This search seeks the share of Ge replaced by C for which Si7Ge4Sn (Cm) has a formation energy of 0.2208 eV/atom, with a tolerance of 0.0100 eV/atom. Each run is a PBEsol calculation performed in SIESTA 5.4.2. Calculations are available only at the following settings: 0, 25, 50, 75 and 100 %.

The search begins at 100 %, where the result is 0.3592 eV/atom. The initial calculation was made at an extreme setting and produced a value above the target. This leaves only settings on one side, and the search proceeds to 50 %, for which the result is 0.2557 eV/atom. Drawing a straight line through the two most recent points, one expects the target at roughly 33 %. The run at 25 %, the nearest available setting, gives 0.2234 eV/atom. With this result inside the tolerance, the search is complete after three runs.